Target: a minimum optical phonon frequency of 128.94 cm⁻¹, within 3.00 cm⁻¹, for one of 12 crystals of space group P-3m1. Calculations are done one at a time with r2SCAN in the unnamed code. Earlier calculations give the bulk modulus of each candidate:

| candidate | bulk modulus (GPa) |
|---|---|
| SrAl2Ga2 | 48.1 |
| AgPdSn2 | 84.7 |
| Gd2O3 | 145.2 |
| YGa2InO6 | 188.7 |
| LaSi2Ge2 | 72.2 |
| Hf2TaC3 | 276.7 |
| AlCu2Ru | 179.0 |
| Ba2SrF6 | 64.3 |
| AlCu2Ag | 125.3 |
| VWC2 | 337.2 |
| BaCd2As2 | 50.3 |
| TaVC2 | 295.3 |

Guide for the choice: in earlier results for crystals of space group P-3m1, bulk modulus and minimum optical phonon frequency mostly rise together.

Starting with Gd2O3, the minimum optical phonon frequency comes out at 103.69 cm⁻¹. To bring the value up, YGa2InO6 is chosen (bulk modulus 188.7 GPa, higher). Result: 94.28 cm⁻¹. For YGa2InO6 the value went the wrong way. The bulk modulus alone does not decide the outcome. To bring the value up, TaVC2 is chosen (bulk modulus 295.3 GPa, higher). Result: 128.22 cm⁻¹. That matches. Search done after three runs.